The target is a density of 4.94 g/cm³ for GaInAsP (Pmm2). A deviation of up to 0.01 g/cm³ is acceptable. We change the biaxial strain in the (100) plane and calculate with PBE+D3(BJ) in SIESTA 5.4.2. Only the following settings can be chosen for a run: -1, -0.5, 0, +0.5 and +1 %.

We begin at +0.5 %. The first run gives 4.88 g/cm³. The current value is too low. Here the physics helps, since stretching a crystal usually lowers its density. The next setting is therefore 0 %. It gives 4.92 g/cm³.

The direction was correct, but the step was too small. So we try -0.5 %. The result is 4.95 g/cm³. The result is close enough to the target of 4.94 g/cm³. We can stop the search now.